### Matching a target formation energy within crystals that contain niobium

Which of 10 crystals that contain niobium has a formation energy of -0.3802 eV/atom, within 0.0300 eV/atom? We calculate the formation energy one candidate at a time with r2SCAN+SOC in the unnamed plane-wave code.

Earlier calculations give the mean nearest-neighbour distance for each candidate, as the table lists.

| candidate | mean nearest-neighbour distance (Å) |
|---|---|
| Nb4MoC2N3 (P-6m2) | 2.2165 |
| NbAl6W (P4/mmm) | 2.7008 |
| Nb5MoN6 (P-6m2) | 2.1948 |
| Ta2Nb2CN3 (P3m1) | 2.2261 |
| Ta2NbRuN4 (Pmm2) | 2.1265 |
| Nb5Mo3 (P4/mmm) | 2.7749 |
| Hf2NbN (Cmmm) | 2.1975 |
| TiTaNb2 (Heusler) | 2.8461 |
| Ti2NbGe6 (C222) | 2.6623 |
| TiNbSi2Ge2 (F222) | 2.5771 |

Earlier results for crystals that contain niobium show that those with a larger mean nearest-neighbour distance mostly have a higher formation energy, and this guides the choice.

For TiNbSi2Ge2, the first candidate, we get -0.4298 eV/atom.

Too low. We therefore turn to Ti2NbGe6, whose mean nearest-neighbour distance is larger at 2.6623 Å, and obtain -0.3773 eV/atom.

The result identifies this crystal as the one sought, which completes the search.